For CoRu3 (Imm2), the strain along [010] under uniaxial stress is sought at which the mean nearest-neighbour distance equals 2.6029 Å to within 0.0040 Å. The calculations employ PBEsol and were run in VASP. The runs are restricted to -3, -1.5, 0, +1.5 and +3 %, and no other settings are available.

The initial run was made at 0 % and produced 2.5608 Å. Because stretching a crystal usually moves its atoms apart, a value that is too low indicates which side of the range to pursue. The run at +1.5 % was chosen on that basis and yields 2.5831 Å. A straight line through the last two runs reaches the target at about +2.8 %. The nearest available setting is +3 %, which gave 2.6012 Å. The search is therefore complete, having required three runs in total.